The aim is to determine at which shear strain between [1-100] and [0001] the minimum direct gap of ZnS (wurtzite) reaches 3.21 eV, within 0.01 eV. This is addressed with calculations at the HSE06 level in the unnamed code. Calculations are available only at 0, +2.25, +4.5 and +6.75 %.

At 0 %, the starting point, the calculation gives 3.35 eV. A value that is too high at the very edge of the range leaves only one direction open. Accordingly, +2.25 % is tried next, with a result of 3.32 eV.

The direction of the last step was correct, but its size was not sufficient. A run further on, at +4.5 %, yields 3.27 eV. The last two results, joined by a straight line, point to about +7.2 %. The nearest available setting is used, at +6.75 %, and gives 3.21 eV. With this result inside the tolerance, the search is complete after four runs.